Selection among crystals that contain oxygen by minimum direct gap

We sought, among 10 crystals that contain oxygen, one with a minimum direct gap of 0.5 eV, within 0.1 eV. The minimum direct gap was calculated for one candidate at a time, using PBE in ABINIT. Values of the formation energy from earlier calculations are available for all candidates and are collected in the table below.

```json
[
  {"candidate": "AlGa3O6", "structure": "Cm", "formation energy (eV/atom)": -2.091},
  {"candidate": "SiO2", "structure": "C222_1", "formation energy (eV/atom)": -2.771},
  {"candidate": "TiSnPb2O6", "structure": "R3m", "formation energy (eV/atom)": -1.790},
  {"candidate": "Mg3N2O8", "structure": "P2_1/c", "formation energy (eV/atom)": -1.150},
  {"candidate": "LuYO3", "structure": "P3m1", "formation energy (eV/atom)": -3.460},
  {"candidate": "CuPbOF", "structure": "P4/nmm", "formation energy (eV/atom)": -1.003},
  {"candidate": "GeSnO4", "structure": "Cc", "formation energy (eV/atom)": -1.408},
  {"candidate": "SnCO4", "structure": "Cc", "formation energy (eV/atom)": -1.147},
  {"candidate": "ScAlO3", "structure": "R3c", "formation energy (eV/atom)": -3.213},
  {"candidate": "HfO2", "structure": "P4_2/nmc", "formation energy (eV/atom)": -3.429}
]
```

Among crystals that contain oxygen, a higher formation energy has mostly gone with a smaller minimum direct gap in earlier results. The search was guided by this relation.

We began with ScAlO3, whose minimum direct gap comes out as 4.8 eV.

With the value above the target, we turned to CuPbOF, whose formation energy is higher at -1.003 eV/atom, giving 0.5 eV.

The search among crystals stopped here, with the sought crystal identified after two runs.